# Finding the share of Si replaced by Ge that gives PdSi (Pnma) the lattice parameter b we want

For PdSi (Pnma), we look for the share of Si replaced by Ge that brings the lattice parameter b to 3.5720 Å, within 0.0060 Å. Each run uses PBEsol in VASP 6.6.1. We can only run calculations at 0, 25, 50, 75 and 100 %, so those are the settings we have to work with.

At 50 %, our first calculation gives 3.5179 Å. That is too low, and one run doesn't tell us which way to go, so we try 75 % next, which gives 3.5277 Å.

That step goes the right way but not far enough, so we push on to 100 %, which gives 3.5696 Å. That is within the tolerance, so we stop here after three runs.